**Searching films with (11-20) faces that contain arsenic for a target work function**

Search over 11 films with (11-20) faces that contain arsenic for a work function of 4.914 eV within 0.070 eV. Method: PBEsol in GPAW, one candidate per run.

Each candidate's mean nearest-neighbour distance, taken from earlier calculations, is listed below.

```
candidate,crystal structure,film,mean nearest-neighbour distance (Å)
Ga2AsP(11-20),R3m,6.0 Å,2.360
Al5As3N2(11-20),–,"9 Å, N at the surface",2.205
GaBAs2(11-20),R3m,5.5 Å,2.154
BaAgAs(11-20),P6_3/mmc,6.8 Å,2.793
Li2AlGa2As(11-20),P3m1,6.4 Å,2.644
Al2BiAs(11-20),R3m,6.4 Å,2.532
FeNiAs2(11-20),–,"7 Å, Fe at the surface",2.347
GaCuPtAs(11-20),P3m1,3.8 Å,2.454
SrMn2As2(11-20),P-3m1,7.9 Å,2.499
Ga3Sb2As(11-20),P3m1,6.3 Å,2.554
Ba2AuPtAs2(11-20),P-6m2,6.6 Å,2.731
```

Among films with (11-20) faces that contain arsenic, a larger mean nearest-neighbour distance has mostly gone with a smaller work function in earlier results, and the choice follows this. The first candidate is Li2AlGa2As(11-20), with a work function of 4.232 eV. The result is too low. GaCuPtAs(11-20), with the smaller mean nearest-neighbour distance of 2.454 Å, follows and gives 4.557 eV. A linear estimate places the target near a mean nearest-neighbour distance of 2.245 Å. Of the remaining candidates, Al5As3N2(11-20) (2.205 Å) is closest and yields 5.822 eV. By a straight line through the last two results, the target lies at a mean nearest-neighbour distance of about 2.384 Å, so Ga2AsP(11-20) (2.360 Å) is next: 4.858 eV. This matches 4.914 eV within the tolerance, so this crystal is the one looked for.